Search among crystals of four elements for a wanted effective electron mass

Question: which of 10 crystals of four elements has an effective electron mass of 0.593 mₑ, within 0.020 mₑ? The effective electron mass is calculated for one candidate at a time with TPSS in VASP. Before these calculations, each structure was relaxed with r2SCAN. Band gap of each candidate, from earlier calculations:

\begin{tabular}{lrr}
\hline
candidate & structure & band gap (eV) \\
\hline
TaNb2SbO10 & Pm & 1.559 \\
HfPbBi2O6 & Pmm2 & 1.047 \\
YScIn2N4 & I-4m2 & 1.201 \\
Sr2NbBiO6 & I4/m & 2.232 \\
Ca2NbBiO6 & I4/m & 2.109 \\
LaMgAlO4 & I4mm & 2.603 \\
KYSn2O6 & P4/mmm & 1.810 \\
Ba2NbBiO6 & I4/m & 2.309 \\
Zr3Hf3N4O6 & Cm & 2.831 \\
Zn6Te4SeS & P3 & 0.947 \\
\hline
\end{tabular}

The choice of candidate relies on earlier results for crystals of four elements, in which a larger band gap mostly came with a larger effective electron mass.

For Zr3Hf3N4O6, calculated first, the result is 1.057 mₑ. Since the value is above the target, KYSn2O6 follows, with its smaller band gap of 1.810 eV. It gives 0.226 mₑ. The last two results, joined by a straight line, place the target near a band gap of 2.261 eV. Of the remaining candidates, Sr2NbBiO6 (2.232 eV) is closest. Result 0.592 mₑ. This crystal meets the target within tolerance, found after three runs. End of search.